**Selecting a crystal from crystals that contain yttrium by its band gap**

We search 14 crystals that contain yttrium for a crystal with a band gap of 4.360 eV, accepting deviations up to 0.200 eV. Each candidate is calculated separately with PBEsol in FLEUR MaX-R8.1. All calculations start from crystal structures that had been relaxed beforehand with r2SCAN.

The following table lists the mean atomic mass of each candidate, which is already known.

```
candidate          mean atomic mass (u)
Y6ScGaN8 (P2/m)                      48
YSb (CsCl type)                     105
YOs2 (P6_3/mmc)                     156
YGaO3 (Pnma)                         41
YSb (zinc blende)                   105
LuY (P-3m1)                         132
YNbO4 (Cmmm)                         41
Y3Zn2Pd (P4/mmm)                     84
YAu2 (I4/mmm)                       161
Y2Al3InN6 (C2/m)                     38
YAlO3 (Imma)                         33
SrYPb6 (Fm-3m)                      177
Y2Sc2AlInN6 (Cm)                     41
Y3Sc2In3N8 (Cm)                      51
```

For crystals that contain yttrium, earlier results indicate that a higher mean atomic mass mostly comes with a smaller band gap, so the next candidate is picked accordingly. The calculation for Y3Zn2Pd, the first candidate, yields 0.000 eV. This is too low, so the next candidate should have a lower mean atomic mass. We choose Y2Al3InN6, whose mean atomic mass is 38 u, and obtain 1.366 eV. The result is below the target, so we continue with YAlO3, a candidate with a lower mean atomic mass (33 u), and obtain 4.292 eV. This lies within the tolerance around the target of 4.360 eV, so this crystal is the one sought, found after three runs.